## Screening crystals of space group I4mm for a chosen density of states near the Fermi level

In this example we search 10 crystals of space group I4mm for a density of states near the Fermi level of 0.43 states/eV per atom, allowing 0.01 states/eV per atom, and we calculate the density of states near the Fermi level of one candidate at a time with revPBE in SIESTA.

As a guide, the following table gives the known mean atomic mass of each candidate.

| candidate | mean atomic mass (u) |
|---|---|
| SrZnOsO4 | 58.18 |
| VMoO5 | 32.41 |
| LuNiPtSi2 | 96.98 |
| CoPdPt2Si2Ge2 | 94.62 |
| SrTaZnO4 | 56.85 |
| NbMoO5 | 38.41 |
| TaNbS5 | 62.02 |
| TaNbSe5 | 95.53 |
| VWO5 | 44.97 |
| LaNiPtSi2 | 89.77 |

Earlier results for crystals of space group I4mm show that those with a higher mean atomic mass mostly have a higher density of states near the Fermi level, and this guides our choice among the candidates. For the first candidate, VWO5, the density of states near the Fermi level comes to 0.33 states/eV per atom. As the last result is too low, we pick TaNbS5, whose mean atomic mass of 62.02 u is higher, and find 0.46 states/eV per atom. If we draw a straight line through the last two results, the target falls at a mean atomic mass of roughly 58.09 u. The closest remaining candidate is SrZnOsO4, at 58.18 u, which yields 0.43 states/eV per atom. That falls within the tolerance, so the search ends here with this crystal after three runs.